The task was to find, among 13 crystals that contain titanium, one whose band gap was 1.534 eV within 0.200 eV. Candidates were calculated one at a time with r2SCAN in the unnamed code.

The mean atomic mass was already known for each candidate and is listed below.

\begin{tabular}{lr}
\hline
candidate & mean atomic mass (u) \\
\hline
TiZnO3 (Pna2\_1) & 32.2 \\
TiTaCu2 (Heusler) & 89.0 \\
TiMnO3 (R3c) & 30.2 \\
TiSi (Pnma) & 38.0 \\
TiZn2GeO6 (R3) & 34.7 \\
TiSi3O8 (I-42d) & 21.7 \\
Zr3TiN4O2 (Amm2) & 41.0 \\
Li4TiCO6 (C2) & 15.3 \\
MgTi (CsCl type) & 36.1 \\
HfTiV2O8 (Cm) & 38.0 \\
HfTi2WO8 (Cmmm) & 48.8 \\
ZrTiTa2Si4 (Pmm2) & 76.7 \\
TiIn2Ag (P3m1) & 96.3 \\
\hline
\end{tabular}

Among crystals that contain titanium, earlier results had shown that the band gap was mostly smaller where the mean atomic mass was higher. We used this to pick candidates.

First, HfTi2WO8 was calculated and gave 0.000 eV.

Since the result was too low, we chose TiZnO3, with a lower mean atomic mass of 32.2 u. It gave 3.195 eV.

Following a straight line through the last two points to a mean atomic mass of about 40.8 u, we chose Zr3TiN4O2 (41.0 u). The result was 1.575 eV.

This crystal was the one sought, which ended the search.